Biaxial strain in the (001) plane as a means of fixing the mean nearest-neighbour distance of B2PN (P-4m2)

Target: a mean nearest-neighbour distance of 1.7294 Å ± 0.0010 Å for B2PN (P-4m2). Parameter varied: biaxial strain in the (001) plane. Method: r2SCAN, VASP. No setting other than -2.4, -1.6, -0.8 and 0 % can be used in the runs.

At 0 % the first result is 1.7376 Å.
At this stage the result is too high, and stretching a crystal usually moves its atoms apart. Setting -0.8 % is therefore run next. It gives 1.7291 Å.
This is within the tolerance, and the search ends.